Which strain along [11-20] under uniaxial stress brings the density of Hg2TeSe (P3m1) to 7.954 g/cm³, give or take 0.005 g/cm³? The answer comes from PBEsol calculations in VASP 6.6.1. No values are stored for settings other than -2.4, -1.2, 0, +1.2 and +2.4 %.

A first calculation at +1.2 % yields 7.905 g/cm³.

So far the result is too low, and stretching a crystal usually lowers its density. This points to 0 % as the next setting. It gives 7.929 g/cm³.

A straight line through the last two runs reaches the target at about −1.2 %. The nearest available setting is −1.2 %, which gives 7.956 g/cm³.

That result is close enough to 7.954 g/cm³, and the search stops after three runs.